## CuPt (R-3m): volume per atom as a function of pressure

For CuPt (R-3m), the pressure was sought at which the volume per atom equalled 12.641 Å³ to within 0.050 Å³. The volume per atom was calculated with r2SCAN using the unnamed code. No settings other than 0, 5, 10, 15 and 20 GPa could be used for the runs.

The initial setting was 15 GPa, for which 12.839 Å³ was obtained.

The current value was too high, and because pressure lowers the volume per atom, the search turned to the side this implied. At 20 GPa the result was 12.629 Å³.

This value satisfied the tolerance set for the target, and the search finished after two runs in total.

Exactly 12.641 Å³ would be reached, by interpolation between the runs, at about 19.71 GPa.